# The formation energy of crystals of space group P4/mmm that contain silicon and the choice of one crystal to match a target

The exercise asked which of 10 crystals of space group P4/mmm that contain silicon had a formation energy of −0.34 eV/atom, within 0.03 eV/atom. The formation energy was calculated with SevenNet-0 in SevenNet, one candidate at a time.

From earlier calculations, the volume per atom was available for all candidates, as shown here.

```
candidate	volume per atom (Å³)
CoRuSi2	11.8
ZnGa2SiO6	10.2
CoWSi4	14.2
NbMoSi4	14.3
SrCa6Si	36.5
VRuSi4	14.8
Co3Ru2Si5	11.7
Th2SiGeTe2	27.1
CoNiSi4	13.1
ZnIn2SiO6	10.6
```

Among crystals of space group P4/mmm that contain silicon, earlier results showed that the formation energy was mostly higher where the volume per atom was larger. The search followed this trend.

For the first candidate, Co3Ru2Si5, the calculation gave −0.49 eV/atom. The value lay below the target, so the search moved to a larger volume per atom. For VRuSi4, with 14.8 Å³, the calculation gave −0.31 eV/atom. The value was close enough to −0.34 eV/atom, and the search stopped with this crystal.